Which share of Ni replaced by Pd gives the wanted density for Ni (fcc)

The density of Ni (fcc) should come to 10.69 g/cm³, within 0.10 g/cm³. I searched for the share of Ni replaced by Pd that does this, using r2SCAN in the unnamed plane-wave code. The calculations can only be done at 0, 25, 50 and 100 %, so those are the values to pick from.

I started at 25 %. That gave 9.98 g/cm³. That was below the target, and one run can't show the direction. A second run at 100 % gave 11.85 g/cm³. Drawing a straight line through the last two points gives about 53 %. The closest I could run was 50 %, which gave 10.62 g/cm³. This lies within the tolerance of the target. The search took three runs.